The question is which of 9 crystals of three elements has a volume per atom of 28.3 Å³, within 0.7 Å³. The volume per atom is calculated for one candidate at a time with MACE-MPA-0+D3(BJ) in MACE.

The table below lists the mean atomic mass, already known, for each candidate.

```
candidate,structure,mean atomic mass (u)
YSc6N7,C2/m,32.62
LiInSi,half-Heusler,49.95
HfGe3O8,Cm,43.70
Sr3P2O8,R-3m,34.83
GaAlSb2,R3m,85.06
ScSiSe3,R-3,61.99
YNbO4,C2/c,40.97
Bi2Te2Se,R-3m,150.43
Si3Pb3N8,P-6,58.42
```

Among crystals of three elements, a higher mean atomic mass has mostly gone with a larger volume per atom in earlier results. The choice of candidates follows this trend. The first candidate is LiInSi, with a volume per atom of 19.5 Å³. With the result too low, GaAlSb2 is chosen for its higher mean atomic mass of 85.06 u. It yields 28.8 Å³. Here the search stops, since this crystal meets the target within the tolerance.